## Search among crystals that contain oxygen for a target density

From a set of 10 crystals that contain oxygen, a crystal with a density of 6.62 g/cm³, allowing a deviation of 0.10 g/cm³, is to be found. Each candidate is calculated individually in SIESTA at the PBEsol level. For all candidates, the mean atomic mass is available in advance, as listed below.

| candidate | structure | mean atomic mass (u) |
|---|---|---|
| NiBiO3 | R-3c | 63.13 |
| Ba2MoO4 | I4/mmm | 62.09 |
| BaPbSO6 | F-43m | 52.51 |
| Ag2PdO2 | Immm | 70.83 |
| BaAl2SnO6 | P4/mmm | 40.60 |
| YVO4 | I4_1/a | 33.97 |
| LiTaO3 | R3c | 47.18 |
| ScBiO3 | R3c | 60.39 |
| La2ZnSiO6 | R-3 | 46.73 |
| HfTiO4 | Pnc2 | 48.39 |

For crystals that contain oxygen, it is known from earlier results that a higher mean atomic mass is mostly accompanied by a higher density. This trend is used to select the next candidate.

1. The search starts with YVO4, which gives 4.84 g/cm³.
2. This result is below the target, so a crystal with a higher mean atomic mass is taken next: HfTiO4, whose mean atomic mass is 48.39 u. It gives 7.22 g/cm³.
3. A linear estimate from the last two results places the target near a mean atomic mass of 44.75 u. The closest remaining candidate is La2ZnSiO6, at 46.73 u, which yields 6.94 g/cm³.
4. The last result exceeds the target. A candidate with a lower mean atomic mass is therefore calculated: BaAl2SnO6 (40.60 u), which yields 6.23 g/cm³.

The search was ended at this stage. According to the guiding rule and the values computed so far, a mean atomic mass between 40.60 u and 46.73 u would be required. None of the untried candidates has a mean atomic mass in that range. The closest value, 6.94 g/cm³, was obtained for La2ZnSiO6.